Target: volume per atom of Ir (fcc) equal to 13.87 Å³, within 0.01 Å³. The pressure needed is found from PBEsol calculations in the unnamed plane-wave code. Only the settings 0, 2.5, 5 and 7.5 GPa are available for calculation.

A first run at 0 GPa gives 14.05 Å³. Because pressure lowers the volume per atom, and the value obtained so far is too high, the search was moved to 5 GPa. This run gave 13.87 Å³. The result lies within the tolerance of the target, so the search was ended after two runs.